The goal is a density of 6.77 g/cm³, within 0.10 g/cm³, among 9 crystals that contain calcium. The candidates are calculated one by one with r2SCAN in VASP. The mean atomic mass is already known for every candidate and is listed below.

| candidate | structure | mean atomic mass (u) |
|---|---|---|
| Ba3CaTa2O9 | P6_3/mmc | 63.86 |
| CaCuAs | P6_3/mmc | 59.52 |
| SrCaSi | Pnma | 51.93 |
| CaSn2Sb2 | P-3m1 | 104.20 |
| CaFe2P2 | I4/mmm | 42.74 |
| CaAlIn | P-4m2 | 60.63 |
| RbCaCO3F | P-6m2 | 29.22 |
| CaRuO3 | cubic perovskite | 37.83 |
| Ca2AuO3 | C2/m | 54.19 |

Since earlier results for crystals that contain calcium show that those with a higher mean atomic mass mostly have a higher density, we let the mean atomic mass guide which candidate comes next.

The search begins with CaFe2P2, at 4.93 g/cm³. Because the result is too low, we choose Ba3CaTa2O9 next, whose mean atomic mass of 63.86 u is higher. Its value is 6.78 g/cm³. This is the crystal we were looking for, so the search ends here, after two runs.